For ZnTe (P6_422), we are looking for the pressure that gives a band gap of 1.535 eV within 0.006 eV. Each run is an HSE06 calculation in VASP 6.6.1. Only 0, 2, 4, 6 and 8 GPa are open to us as settings for the runs.

Starting from 0 GPa, we get 1.272 eV.

A value that is too low from the very end of the range narrows things down to one side. Our next run therefore used 4 GPa, and it returned 1.536 eV.

We are now within the tolerance of the target, so no further runs are needed. In total the search took two runs.

If we interpolate between the runs, a value of exactly 1.535 eV corresponds to about 3.98 GPa.